### Selecting from crystals that contain magnesium by elastic constant C33

For 15 crystals that contain magnesium, PBE calculations in the unnamed plane-wave code determine the elastic constant C33 one crystal at a time until one matches 135.29 GPa within 10.00 GPa. The table below shows the formation energy of each candidate, as found in earlier calculations.

```
candidate           formation energy (eV/atom)
MgGeSn2O6 (R3)                           −1.63
MgBe3O4 (P3m1)                           −2.55
Mg3ZnIn2 (P-62m)                         −0.04
Mg3ZnHg2Se6 (P3m1)                       −0.80
Mg3Zn2O5 (R-3m)                          −2.12
Li2MgSb (P4/mmm)                         −0.43
Mg2ZrTiS6 (R3)                           −1.38
MgSiN2 (P3m1)                            −0.80
Ca3Mg2 (P4/mbm)                          −0.03
LaMgTl (P-62m)                           −0.38
Mg4Ti2SiGeO12 (R3)                       −2.64
RbMg2AsSe (I-4m2)                        −0.74
LaMgGa (P-62m)                           −0.49
Mg3Cd3Se5S (P3m1)                        −0.95
MgSnN2 (R3m)                             −0.20
```

This trend holds for crystals that contain magnesium in earlier results: as the formation energy gets higher, the elastic constant C33 mostly gets lower. It guides which candidate comes next.

The first candidate is Mg3ZnIn2, with an elastic constant C33 of 68.21 GPa.

Too low, so we choose LaMgGa, whose formation energy is lower at −0.49 eV/atom. Its result is 87.54 GPa.

From a straight line through the last two points, the target lies at a formation energy near −1.60 eV/atom. The nearest remaining crystal, MgGeSn2O6 at −1.63 eV/atom, returns 130.26 GPa.

MgGeSn2O6 meets the target with 130.26 GPa, after three runs.